**Matching a wanted elastic constant C11 among crystals that contain tantalum**

Candidate by candidate, PET-OMat-S calculations in UPET test 10 crystals that contain tantalum for an elastic constant C11 within 10 GPa of 175 GPa.

From earlier calculations, the formation energy of each candidate is known. The values are as follows.

```
candidate  structure  formation energy (eV/atom)
Ta3Nb4N7      I4/mmm                       −0.98
TaNb4N5       I4/mmm                       −0.96
TiTaNb5N7       I4mm                       −1.09
TaCrN2          R-3m                       −0.71
Hf2TaWN2        P4mm                       −0.48
LiErTa      P6_3/mmc                        0.43
TaNbC           P3m1                       −0.57
Ta2Nb2WB5       R-3m                       −0.55
TaGe2B          P3m1                        0.35
Ta2Co9W          R3m                       −0.20
```

Among crystals that contain tantalum, a higher formation energy mostly goes with a lower elastic constant C11, according to earlier results. The search uses this to pick its next candidate. Ta3Nb4N7 goes first, with an elastic constant C11 of 472 GPa. To bring the value down, we try TaGe2B, with a formation energy of 0.35 eV/atom, which is higher. It returns 146 GPa. To raise the value, we try Ta2Co9W, with a formation energy of −0.20 eV/atom, which is lower. It returns 411 GPa. For a crystal that meets the target of 175 GPa, the results and the search rule call for a formation energy from −0.20 eV/atom to 0.35 eV/atom. That is where the search stops, because no untried candidate falls in the range. The closest value so far, 146 GPa, belongs to TaGe2B.